# Finding the strain along [010] under uniaxial stress that gives Li2NbBiO6 (Amm2) a target volume per atom

We want the volume per atom of Li2NbBiO6 (Amm2) to come to 15.352 Å³, give or take 0.020 Å³, and we look for the strain along [010] under uniaxial stress that does this. Each run is a PET-OMat-S calculation in UPET 0.3.1. We can only run the calculation at the following settings: -3, -1.5, 0, +1.5 and +3 %.

Our first calculation is at 0 %. It gives 15.459 Å³. The value so far is too high. Since stretching a crystal usually gives it more volume, the next run uses -3 %, which gives 15.221 Å³.

From the last two runs, a straight line suggests -1.3 %. We take the nearest available setting, -1.5 %, and obtain 15.340 Å³. This is close enough to 15.352 Å³, so the search is complete after three runs.